Finding the biaxial strain in the (001) plane that gives Fe3NiB2 (Cmcm) a chosen strain normal to the plane

We look for the biaxial strain in the (001) plane that gives Fe3NiB2 (Cmcm) a strain normal to the plane of 0.9 %, within 0.2 %, using r2SCAN calculations in VASP. The available runs cover -2, -1, +1 and +2 % and nothing in between.

The first run, at -2 %, gives 1.8 %. It is known that a crystal that is stretched in a plane usually gets thinner across it. With the current value too high, the search moves to -1 % and obtains 0.9 %. This lies close enough to the target to end the search.